Tuning the mean nearest-neighbour distance of PtSn (NiAs type) by thickness of a film with (10-10) faces

I look for the thickness of a film with (10-10) faces that gives PtSn (NiAs type) a mean nearest-neighbour distance of 2.711 Å, within 0.002 Å. Method: r2SCAN, run in VASP 6.6.1. I can only run the calculation at 3.6, 7.1, 10.7 and 14.3 Å.

I start at 3.6 Å. It gives 2.653 Å. Since the first run sat at an extreme setting and gave too low a value, only one direction is left to search. The next run used 10.7 Å. It gave 2.710 Å. This is close enough to 2.711 Å. The search ends after two runs.